Screening crystals that contain oxygen for a target band gap

This entry follows a search through 8 crystals that contain oxygen for a band gap of 1.491 eV, within 0.100 eV. Each candidate is calculated in turn with PBEsol+D3(BJ), using GPAW. The structures used here come from an earlier relaxation with PBEsol.

We already have the mean atomic mass for all candidates, as shown here:

```
candidate        mean atomic mass (u)
NaTlO (P6_3mc)                     81
AlGaO3 (C2/m)                      29
Ge3SnO8 (P2)                       39
RbAgO (P4/nmm)                     70
SiO2 (fluorite)                    20
RbKO (P4/nmm)                      47
Li2HIO (Pnma)                      32
MgCd5O6 (P31m)                     57
```

Among crystals that contain oxygen, a higher mean atomic mass has mostly gone with a smaller band gap in earlier results, and the search uses that as a guide.

The first candidate is SiO2, with a band gap of 1.873 eV.

Too high. We move to a higher mean atomic mass and try AlGaO3 (29 u), which gives 3.304 eV.

AlGaO3 didn't behave as the rule of thumb suggests, and the result drifted from the target. Other factors besides the mean atomic mass matter here, and we keep going. Since that is too high, we pick MgCd5O6, whose mean atomic mass is higher at 57 u. Its result is 0.163 eV.

A straight line through the last two results puts the target at a mean atomic mass of about 45 u. Of the crystals left, RbKO comes nearest (47 u) and gives 1.532 eV.

That matches the target of 1.491 eV, so the search ends here.